One candidate at a time, the density of 14 crystals of three elements is calculated with PBE in VASP 6.6.1 until one lies within 0.20 g/cm³ of 7.96 g/cm³. Each candidate's mean atomic mass, known beforehand, appears in the table below.

| candidate | structure | mean atomic mass (u) |
|---|---|---|
| TaNbS5 | Pmn2_1 | 62.02 |
| NbSi2C3 | Imm2 | 30.85 |
| TaNbN2 | Pmc2_1 | 75.47 |
| Ni2CuO3 | P-3m1 | 38.15 |
| Li2VTe2 | P-4m2 | 64.00 |
| MgOsO3 | R-3c | 52.51 |
| Co3IrSi4 | Pm | 60.17 |
| TiTaCu2 | Heusler | 88.98 |
| Mg4CBr4 | I4/mmm | 47.65 |
| Sc2GaN3 | P3m1 | 33.61 |
| InAgSb2 | C2/m | 116.55 |
| SmGa2Pd2 | I4/mmm | 100.53 |
| ZnNiBi2 | P-3m1 | 135.51 |
| KCoF3 | P4/mmm | 31.01 |

Among crystals of three elements, a higher mean atomic mass has mostly gone with a higher density in earlier results. The choice of candidates follows this trend.

First in line is Sc2GaN3, whose density is 4.09 g/cm³.

This is too low, so a crystal with a higher mean atomic mass is next: TiTaCu2, with 88.98 u. It gives 9.94 g/cm³.

From a linear estimate through the last two results, the target lies near a mean atomic mass of 70.24 u. The closest remaining candidate is TaNbN2, at 75.47 u, which gives 9.62 g/cm³.

With the result too high, MgOsO3 is chosen for its lower mean atomic mass of 52.51 u. It yields 8.13 g/cm³.

That value lies close enough to 7.96 g/cm³, and this crystal ends the search after four runs.